### Selecting a crystal with a target change in volume per atom from bismuth-doped crystals

We searched 11 bismuth-doped crystals for a crystal whose change in volume per atom equals 0.92 % to within 0.08 %, calculating one candidate at a time with PBE in GPAW 26.7.0. The table below gives the distance to the site's neighbours for each candidate, as obtained in previous calculations.

| candidate | crystal structure | defect | mean distance to neighbours (Å) |
|---|---|---|---|
| AlGa2As3 | P3m1 | Bi-doped, cell of 24 atoms | 2.67 |
| InAs | Imm2 | Bi-doped, +3% biaxial strain in the (110) plane, cell of 32 atoms | 2.90 |
| NaYS2 | R-3m | Bi-doped, cell of 28 atoms | 2.83 |
| ZrTiSi2 | Pmn2_1 | Bi-doped, cell of 32 atoms | 2.83 |
| Si4Ge | Cm | Bi-doped, cell of 30 atoms | 2.68 |
| Sr2TiSnO6 | I4/m | Bi-doped, cell of 40 atoms | 2.18 |
| ZnHgTeSe | Pmm2 | Bi-doped, cell of 32 atoms | 2.78 |
| SiGe | Imm2 | Bi-doped, −1.2% biaxial strain in the (110) plane, cell of 32 atoms | 2.66 |
| K2Te | Immm | Bi-doped, +1% biaxial strain in the (110) plane, cell of 24 atoms | 3.66 |
| Si2Ge5Sn | P3m1 | Bi-doped, cell of 32 atoms | 2.71 |
| GaAs | zinc blende | Bi-doped, cell of 32 atoms | 2.69 |

Candidates were selected using the trend found earlier for bismuth-doped crystals: a larger distance to the site's neighbours mostly came with a smaller change in volume per atom. A first calculation for Bi-doped Si2Ge5Sn yielded a change in volume per atom of 1.28 %. As the last result was too high, the search moved to a larger distance to the site's neighbours and took Bi-doped NaYS2 (2.83 Å), giving 0.97 %. This value agreed with the target of 0.92 % within the tolerance, and the crystal was taken as the one sought.